I searched for the biaxial strain in its plane that gave Bi2Te2Se (single layer) a mean nearest-neighbour distance of 3.060 Å within 0.001 Å, calculating each setting with PBE in GPAW 26.7.0. I was limited to runs at 0, +1, +2 and +3 %, so no intermediate settings were tried.

The starting point was 0 %, and the run there gave 3.042 Å.

The result so far was too low, and stretching a crystal usually moves its atoms apart. That pointed to +2 % as the next setting, which gave 3.060 Å.

Since that was close enough to 3.060 Å, no further runs were needed.